We search 16 films with (110) faces that contain oxygen for an ionisation energy of 6.95 eV, within 0.20 eV, calculating one candidate after another with r2SCAN in the unnamed plane-wave code.

For each candidate, the band gap is already known from earlier calculations, as listed here.

```
candidate      crystal structure    film  band gap (eV)
SiO2(110)                 C222_1  13.0 Å           2.42
ZrTiO4(110)                 C2/m  11.0 Å           3.69
BeO(110)                P4_2/mnm  14.7 Å           6.13
K2O(110)            antifluorite  11.2 Å           1.42
LaNbO4(110)                 C2/c  14.6 Å           4.28
SnSiO4(110)               C222_1   5.1 Å           3.40
Ag2O3(110)                  Fdd2  12.1 Å           0.23
SnO2(110)                   Pbcn   3.7 Å           2.28
Mn2As2O7(110)               C2/m  15.7 Å           1.37
HfO2(110)               P4_2/mnm   6.9 Å           4.55
Y2Si2O7(110)                C2/m   5.4 Å           4.30
Li2VO2F(110)                C2/m   7.9 Å           0.64
SnPbO3(110)                 Cmcm  12.4 Å           2.17
Si2N2O(110)               Cmc2_1  14.1 Å           4.33
Sr2SnO4(110)                Cmce   5.2 Å           2.68
ZnO(110)                P4_2/mnm   9.8 Å           1.53
```

We can use what is known for films with (110) faces that contain oxygen. In earlier results, those with a larger band gap mostly had a higher ionisation energy, so that is how we pick.

1. The first candidate is LaNbO4(110), and its ionisation energy comes out as 5.28 eV.
2. Below the target, so a larger band gap is next: BeO(110) with 6.13 eV. Result: 7.45 eV.
3. Since that is too high, we choose HfO2(110), with a smaller band gap of 4.55 eV, and obtain 7.79 eV.
4. HfO2(110) broke the pattern and moved away from the target. Band gap is only a guide, and we continue the search. Since that is too high, we choose Y2Si2O7(110), with a smaller band gap of 4.30 eV, and obtain 6.32 eV.
5. Too low. We move to a larger band gap and take Si2N2O(110), with 4.33 eV, which gives 6.92 eV.

The search stops with this crystal, since it is the one we were looking for.